Calculations with Stillinger-Weber in LAMMPS are used to determine the share of S replaced by Se at which the transverse speed of sound of Cd2HgS3 (P3m1) equals 1.99 km/s, within 0.02 km/s. Calculations can be carried out at the following settings only: 0, 16.7, 66.7, 83.3 and 100 %.

A first run is made at 83.3 %, and a value of 2.07 km/s is obtained.

This is too high, and from a single run the direction of the next step cannot be known. A second run is therefore made at 100 %, giving 2.00 km/s. The target of 1.99 km/s is thus met within the tolerance, and the search is complete after two runs.